# A survey of crystals that contain tantalum for a chosen density of states near the Fermi level

Which of 12 crystals that contain tantalum has a density of states near the Fermi level of 0.36 states/eV per atom, within 0.02 states/eV per atom? To find out, the density of states near the Fermi level is calculated for one candidate at a time with revPBE in GPAW. The structures used here were not relaxed with the same method but had been relaxed beforehand with PBEsol. The following table gives the known mean atomic mass of each candidate.

```
candidate,structure,mean atomic mass (u)
TaIrRuGe,P4mm,137
TiTaSi2Ge2,C2,72
TaNbS2F4,P4/mmm,52
Ta2CuRu,I4/mmm,132
TaC,P6_3mc,96
TaTeO,Pmn2_1,108
Ta2NbGe6,C222,99
Ta2NbSi6,C222,69
TiTaNb2Rh4,Amm2,103
TiTaNb2Ru4,Amm2,102
Zr2Ta3,R-3m,145
TaSeO,Pmn2_1,92
```

The choice of candidates is guided by what earlier results show for crystals that contain tantalum, namely that those with a higher mean atomic mass mostly have a higher density of states near the Fermi level.

Taking TaSeO first, we obtain 0.55 states/eV per atom. Being above the target, the result points toward a lower mean atomic mass, so we calculate Ta2NbSi6 (69 u) and find 0.37 states/eV per atom. With that, the search is over, since this crystal matches the target within the tolerance after two runs.